## Locating a target formation energy within crystals that contain bismuth

The search concerns which of 8 crystals that contain bismuth has a formation energy of −2.038 eV/atom to within 0.060 eV/atom. Candidates are evaluated one by one using PBE in Quantum ESPRESSO.

The following table lists the candidates together with their volume per atom, taken from earlier calculations.

```
candidate          structure  volume per atom (Å³)
NaLaBi                I4/mmm                 36.63
ScPb2BiO6              Fm-3m                 14.58
ScAlBi2O6             P4/mmm                 12.19
InCo3AgBi              P-6m2                 16.41
CrAgMoBiO8               I-4                 13.50
Tl3BiF6                Fm-3m                 23.64
ScBiO3      cubic perovskite                 13.48
YBi                rock salt                 31.65
```

Candidates are selected on the basis that, for crystals that contain bismuth, earlier results mostly link a larger volume per atom with a higher formation energy.

1. The first candidate, YBi, yields a formation energy of −0.921 eV/atom.
2. The value exceeds the target, so a candidate with a smaller volume per atom is chosen. For Tl3BiF6 (23.64 Å³), −1.996 eV/atom is obtained.

The target of −2.038 eV/atom is thus met by this crystal, and no further candidates were examined.